One at a time, 10 crystals that contain bismuth are calculated with PBE in ABINIT until one shows an effective electron mass of 1.05 mₑ, within 0.05 mₑ.

Values of the band gap for all candidates are available from earlier calculations and appear below.

| candidate | band gap (eV) |
|---|---|
| Li2BiAsO6 (R3) | 1.5 |
| Ba2TaBiO6 (R-3) | 2.7 |
| Li3Bi (Fm-3m) | 0.4 |
| KLi6BiO6 (R-3m) | 1.4 |
| AlBi3O6 (R3) | 2.3 |
| BaLiBi (P-6m2) | 0.4 |
| NaZr2BiO6 (C2/m) | 3.3 |
| BiF3 (Fm-3m) | 4.0 |
| NaZr2BiO6 (P4mm) | 2.8 |
| TiWBi2O8 (C2) | 2.2 |

Since earlier results for crystals that contain bismuth show a larger band gap mostly going with a larger effective electron mass, the candidates are chosen accordingly.

The search starts with KLi6BiO6, which gives 0.50 mₑ. Too low a result calls for a larger band gap, and Ba2TaBiO6, with 2.7 eV, gives 0.50 mₑ. Next, because the value is too low, comes NaZr2BiO6 (C2/m), whose band gap of 3.3 eV is larger. Its result is 1.57 mₑ. A straight line through the last two results puts the target at a band gap of about 3.0 eV. Of those left, NaZr2BiO6 (P4mm) comes nearest (2.8 eV), and it gives 1.02 mₑ. The crystal thus meets the target within the tolerance, and the search ended.